### Surface energy among films with (11-20) faces

Search among 11 films with (11-20) faces for a surface energy of 0.45 J/m², within 0.09 J/m². Each surface energy is calculated separately, with PBEsol in VASP. From earlier calculations, the mean nearest-neighbour distance is known for every candidate. It is listed below.

| candidate | crystal structure | film | mean nearest-neighbour distance (Å) |
|---|---|---|---|
| MgCd3Se3S(11-20) | R3m | 6.4 Å | 2.5274 |
| CaCuP(11-20) | P6_3/mmc | 8.0 Å | 2.4343 |
| CdTe(11-20) | wurtzite | 6.9 Å | 2.7647 |
| MgHgTeSe(11-20) | P3m1 | 8.9 Å | 2.6139 |
| TaRu(11-20) | R-3m | 7.3 Å | 2.6329 |
| Ni2Pt2SiGe(11-20) | P3m1 | 3.9 Å | 2.3249 |
| ZrHgS3(11-20) | R-3c | 9.9 Å | 2.4074 |
| ZrHfCN(11-20) | R3m | 8.1 Å | 2.1824 |
| Al2GaSb3(11-20) | P3m1 | 8.7 Å | 2.6524 |
| AlNi(11-20) | P3m1 | 4.1 Å | 2.3630 |
| LaGdO3(11-20) | P3m1 | 7.6 Å | 2.2305 |

The choice rests on earlier results for films with (11-20) faces. In these, the surface energy mostly falls as the mean nearest-neighbour distance rises. First candidate: MgHgTeSe(11-20), giving 0.22 J/m². The result is below the target. So the next pick is CaCuP(11-20), with a smaller mean nearest-neighbour distance of 2.4343 Å. It gives 1.23 J/m². Draw a straight line through the last two results. The target falls at a mean nearest-neighbour distance of roughly 2.5730 Å. Next: MgCd3Se3S(11-20), with 2.5274 Å. It gives 0.42 J/m². The result is within the tolerance. The search ends with this crystal.